# Which of the crystals that contain silicon reaches the wanted maximum zone-centre phonon frequency without LO shift

Task: among 11 crystals that contain silicon, find one whose maximum zone-centre phonon frequency without LO shift is 671.2 cm⁻¹, within 40.0 cm⁻¹. The maximum zone-centre phonon frequency without LO shift comes from SevenNet-0 calculations in SevenNet, done one at a time.

For each candidate, the mean atomic mass is already available:

```
candidate	structure	mean atomic mass (u)
Co3Pt2Si3Ge2	P3m1	79.65
ZrTiSi2	Pmc2_1	48.82
Al2Ga2SiO8	C2/m	26.88
BaAuSi2Ge	I4mm	92.62
CdSiCS	P3m1	46.14
Si3SnO8	P-4m2	27.58
PdPtSi	half-Heusler	109.86
Pt3IrSi3Ge	Pm	116.79
CoNi3Si2	Pmc2_1	48.53
SrTiRu6Si4	P6/mmm	71.19
SiPbB2O6	R-3	35.29
```

Earlier results for crystals that contain silicon show that those with a higher mean atomic mass mostly have a lower maximum zone-centre phonon frequency without LO shift. This guides the choice of the next candidate.

1. The first candidate is ZrTiSi2. Its maximum zone-centre phonon frequency without LO shift comes out as 390.3 cm⁻¹.
2. Since the value is too low, Al2Ga2SiO8 is chosen next for its lower mean atomic mass, 26.88 u. It gives 837.3 cm⁻¹.
3. A straight line through the last two results puts the target at a mean atomic mass of about 35.03 u. Of the remaining candidates, SiPbB2O6 comes nearest, with 35.29 u, and gives 1220.2 cm⁻¹.
4. The value for SiPbB2O6 moved the wrong way. The rule of thumb based on the mean atomic mass is only a guide, and the search continues. Since the value is too high, CoNi3Si2 is chosen next for its higher mean atomic mass, 48.53 u. It gives 376.3 cm⁻¹.
5. The last two results, on a straight line, point to a mean atomic mass of about 43.90 u. Among those left, CdSiCS is closest with 46.14 u. Its result is 673.2 cm⁻¹.

This is the crystal the search was aiming for.